### Searching crystals that contain nitrogen for a chosen band gap

The task: find, among 12 crystals that contain nitrogen, a crystal whose band gap comes within 0.1 eV of 0.4 eV. SIESTA computes one candidate after the other with LDA. A prior relaxation with PBEsol fixes the crystal structures used here. The search can draw on the mean atomic mass, known for all candidates and listed below.

| candidate | structure | mean atomic mass (u) |
|---|---|---|
| Zn2GeSnN4 | Pc | 47.27 |
| Al7BN8 | Pm | 19.48 |
| ZrHfTiN3 | I4mm | 59.93 |
| Hf2CN | Pmmn | 95.75 |
| Hf2V2CN3 | C2/m | 64.11 |
| Si2PbN4 | Pm | 45.63 |
| Sc3In2N5 | C2/m | 43.45 |
| Y2InN3 | C2/c | 55.78 |
| GaB2PN2 | P3m1 | 25.06 |
| Sn3N4 | P31c | 58.88 |
| Ti2CrN3 | P-3m1 | 31.63 |
| Al3Ga3In2N8 | Pm | 39.49 |

For crystals that contain nitrogen, earlier results link the two properties in opposite directions: where the mean atomic mass is higher, the band gap is mostly smaller. That pattern steers the search.

For Y2InN3, the first candidate, the calculation returns 1.3 eV. Since the value lies above the target, we choose ZrHfTiN3 for its higher mean atomic mass, 59.93 u. Its result is 0.0 eV. Since the value lies below the target, we choose Sn3N4 for its lower mean atomic mass, 58.88 u. Its result is 0.4 eV. With that, the search finds its crystal and ends.